# Finding the strain along [001] under uniaxial stress at which HfTiO4 (P2/c) reaches a chosen uniaxial stress

The question here is at which strain along [001] under uniaxial stress the uniaxial stress of HfTiO4 (P2/c) reaches −1.28 GPa, within 0.20 GPa. Calculations with PBE in VASP answer it. Since the calculations can only be done at -1, -0.5, +0.5 and +1 %, the question really comes down to which of these settings gets closest.

At +0.5 %, the starting point, the result is 1.19 GPa. The current result is too high, and more stretching needs more tensile stress. Putting those two together, the next setting to try was −1 %. It gave −2.37 GPa. If the value changed linearly, the target would be reached near −0.54 %. So the next run is at −0.5 %, the nearest setting available, giving −1.19 GPa. That is within the tolerance, so the search stops here.